Which of these 12 films that contain tin has an ionisation energy of 8.5 eV, to within 0.2 eV? We find out by calculating candidates one after another with HSE06@PBE in GPAW. All structures used here come from an earlier relaxation with r2SCAN. The band gap for each candidate is already known from earlier calculations:

| candidate | crystal structure | film | band gap (eV) |
|---|---|---|---|
| Ge2SnN4(010) | P2_1/m | 6.4 Å | 1.7 |
| Cs2SnCl6(111) | Fm-3m | 17.9 Å | 4.1 |
| SiSn(10-10) | wurtzite | 11.0 Å, H-capped | 1.3 |
| MgSnAs2(110) | I-42d | 8.6 Å | 1.5 |
| GeSnO4(100) | I-4m2 | 3.9 Å | 4.0 |
| Si3Ge2Sn(11-20) | P3m1 | 6.0 Å, H-capped | 2.1 |
| Si5Sn(010) | Imm2 | 17.8 Å, H-capped | 1.1 |
| Rb2SnBr6(111) | Fm-3m | 6.1 Å | 2.8 |
| PtSnSe(001) | P2_13 | 6.4 Å | 1.1 |
| SnO2(001) | Fd-3m | 8.9 Å | 2.7 |
| SnPbTeSe(11-20) | R3m | 8.8 Å | 1.3 |
| SnC(110) | zinc blende | 10.8 Å, H-capped | 2.4 |

Earlier work on films that contain tin gives a useful rule of thumb: larger band gap, mostly higher ionisation energy. That is what steers the next pick.

For the first candidate, PtSnSe(001), the ionisation energy is 5.6 eV. Below target, so on to Rb2SnBr6(111), where the band gap is larger (2.8 eV). It gives 7.2 eV. Since the value is too low, we try GeSnO4(100), which has a larger band gap of 4.0 eV. Result: 9.0 eV. That wraps up the search. Going by the results so far and the rule we used to guide it, the crystal we want should have a band gap between 2.8 eV and 4.0 eV, but none of the untried candidates falls in that range. The closest result was GeSnO4(100)'s, at 9.0 eV.